The task is to find the pressure at which Hf3Si3N8 (Imm2) has a lattice parameter a of 5.665 Å, to within 0.004 Å. The calculations use PET-OMAD-S+D3(BJ) in UPET. Only the following settings are available for runs: 0, 4, 8 and 16 GPa.

Starting at 0 GPa, we find 5.686 Å. Our current result is too high. We know that pressure usually shortens the lattice parameters, and this tells us to move to 4 GPa. There the value is 5.664 Å.

We have reached the target of 5.665 Å within the tolerance, which ends the search. An interpolation between the runs places the exact value of 5.665 Å at about 3.82 GPa.